For BeTe (zinc blende), find the thickness of a film with (110) faces at which the ionisation energy comes to 5.43 eV within 0.01 eV. Each run is a calculation with PBEsol in Quantum ESPRESSO 7.5. Results can be obtained for 5.9, 9.9, 13.9 and 17.8 Å, and for no other settings.

A first calculation at 13.9 Å yields 5.22 eV.

The result lies below the target. To find the direction, a second run is made at 17.8 Å: 5.20 eV.

The value moved away from the target. Going the other way, to 9.9 Å, gives 5.28 eV.

Further in the same direction, at 5.9 Å, the result is 5.43 eV.

That result is close enough to the target of 5.43 eV, and the search stops after four runs.